We look for the biaxial strain in the (10-10) plane at which TiIn3O6 (R3) has a volume per atom of 12.576 Å³, within 0.030 Å³, using MACE-MPA-0 in MACE 0.3.16. Only the settings -2.4, -1.2, 0, +1.2 and +2.4 % are available for runs.

We start at 0 % and obtain 12.636 Å³.

The value so far is too high. Since stretching a crystal usually gives it more volume, the next run uses -2.4 %, which gives 12.344 Å³.

Since the target falls between the runs at -2.4 % and 0 %, the next run is at -1.2 %, in between. The result is 12.486 Å³.

The target of 12.576 Å³ lies between the results for -1.2 % and 0 %, which are neighbours among the available settings. Neither is within the tolerance, so the search ends without a match. 0 % comes closest, at 12.636 Å³, and linear interpolation puts the target near -0.5 %.